The task is to find, among 12 crystals of the NiAs type, one whose minimum optical phonon frequency is 138 cm⁻¹ to within 3 cm⁻¹. Each candidate is calculated in turn with PET-MAD-S 1.6 in UPET. The table below lists the mean atomic mass of each candidate, which is already known.

<table>
<tr><th>candidate</th><th>mean atomic mass (u)</th></tr>
<tr><td>NiAs</td><td>66.81</td></tr>
<tr><td>NbS</td><td>62.48</td></tr>
<tr><td>NbN</td><td>53.46</td></tr>
<tr><td>NbTe</td><td>110.25</td></tr>
<tr><td>NbSe</td><td>85.94</td></tr>
<tr><td>NiSb</td><td>90.23</td></tr>
<tr><td>TaN</td><td>97.48</td></tr>
<tr><td>GaSn</td><td>94.22</td></tr>
<tr><td>PtGe</td><td>133.86</td></tr>
<tr><td>PdSe</td><td>92.70</td></tr>
<tr><td>PdS</td><td>69.24</td></tr>
<tr><td>MoN</td><td>54.98</td></tr>
</table>

Earlier results for crystals of the NiAs type suggest a trend: a higher mean atomic mass usually comes with a lower minimum optical phonon frequency. The choice of candidates follows this trend. For GaSn, our first candidate, the calculation gives 82 cm⁻¹. We fell short, so next comes NbN, whose mean atomic mass of 53.46 u is lower. Its result is 175 cm⁻¹. A straight line through the last two results puts the target at a mean atomic mass of about 69.68 u. Of the candidates left, PdS comes nearest, with 69.24 u, and it gives 87 cm⁻¹. The linear estimate gives a mean atomic mass of about 60.09 u. The nearest candidate left is NbS, whose mean atomic mass is 62.48 u, and its result is 141 cm⁻¹. This crystal is the one we were looking for, since its result lies within the tolerance of the target.